## Crystals that contain carbon: picking one by its formation energy

Our task is to find, among 12 crystals that contain carbon, a crystal with a formation energy of -0.7880 eV/atom, within 0.0800 eV/atom. Each candidate gets its own optB88-vdW calculation in SIESTA. Earlier calculations tell us the volume per atom of all the candidates. Let us write them down.

| candidate | volume per atom (Å³) |
|---|---|
| Se2C (P4_2/mnm) | 30.0 |
| Zr2Hf2PC3 (R-3m) | 14.2 |
| HfTiCN (P4/mmm) | 11.1 |
| Si3C (Fmm2) | 16.1 |
| Se2C (Pa-3) | 29.7 |
| Zr6PC2N (R3) | 16.5 |
| GeSiC2 (R3m) | 11.6 |
| GeC3O8 (C2) | 9.0 |
| Hf2GaC (P6_3/mmc) | 16.4 |
| SrC2 (I4/mmm) | 19.1 |
| SiPbC2 (R3m) | 14.7 |
| HfTa4NbC6 (P3m1) | 11.5 |

Here the volume per atom helps us. For crystals that contain carbon, earlier results show that a larger volume per atom mostly means a higher formation energy, so we pick candidates accordingly. First up is Se2C (Pa-3). It comes out at 0.7227 eV/atom. Too high. We move to a smaller volume per atom and take SrC2, whose volume per atom is 19.1 Å³. It gives -0.1963 eV/atom. Fitting a straight line to the last two results, we land at a volume per atom of roughly 12.3 Å³. Among those left, GeSiC2 is closest with 11.6 Å³, and it gives 0.0797 eV/atom. With GeSiC2, we move further from the target instead of closer. So volume per atom doesn't decide everything, and we go on. Since we're above the target, we try GeC3O8, with its smaller volume per atom of 9.0 Å³. It gives -1.2051 eV/atom. We take a linear estimate through the last two results: a volume per atom of about 9.8 Å³. The best match left is HfTiCN, at 11.1 Å³, which gives -1.6398 eV/atom. Here HfTiCN pulls us away from the target, contrary to what volume per atom suggests. So volume per atom is not all that matters, and we continue. Since we're below the target, we try HfTa4NbC6, with its larger volume per atom of 11.5 Å³. It gives -0.8101 eV/atom. This crystal meets -0.7880 eV/atom, and we need to look no further.